**Screening of crystals of space group P3m1 for a target mean nearest-neighbour distance**

A mean nearest-neighbour distance of 2.525 Å, within 0.020 Å, is the target for a search among 8 crystals of space group P3m1. The calculations use MACE-MPA-0 in MACE 0.3.16, one candidate after another.

Known values of the mean atomic mass for all candidates:

| candidate | mean atomic mass (u) |
|---|---|
| In6Sb2As3P | 99 |
| HfWCN | 97 |
| W3MoB8 | 61 |
| Ag2Au4Pd3Sb3 | 141 |
| LaLu2AlO6 | 61 |
| Ta2VWC2 | 103 |
| ZrHfSnO6 | 54 |
| NbSi3Ge2C2 | 43 |

Earlier results for crystals of space group P3m1 show that those with a higher mean atomic mass mostly have a larger mean nearest-neighbour distance. This guides the choice among the candidates.

1. The calculation for W3MoB8 comes first and yields 1.942 Å.
2. Too low, so the search moves to a higher mean atomic mass. The choice is Ag2Au4Pd3Sb3, with 141 u, which gives 2.711 Å.
3. Too high, so the search moves to a lower mean atomic mass. The choice is Ta2VWC2, with 103 u, which gives 2.132 Å.

After three runs, no crystal has been found. The results and the guiding rule place the mean atomic mass of the wanted crystal between 103 u and 141 u. None of the remaining candidates has a mean atomic mass in this interval. The nearest value, 2.711 Å, belongs to Ag2Au4Pd3Sb3.